Which pressure gives Zn2CdHg3O6 (P3m1) a lattice parameter a of 3.40 Å, to within 0.01 Å? Runs with PBEsol in Quantum ESPRESSO settle the question. Only the settings 0, 3, 6, 9 and 12 GPa are available for runs.

A first calculation at 9 GPa gives 3.24 Å.

So far the result is too low. We know that pressure usually shortens the lattice parameters. This tells us which side to search, and the next run uses 3 GPa, which gives 3.34 Å.

A straight line through the last two runs reaches the target at about -0.6 GPa. The nearest available setting is 0 GPa, which gives 3.40 Å.

That meets the target within the tolerance. The search ends here, after three runs.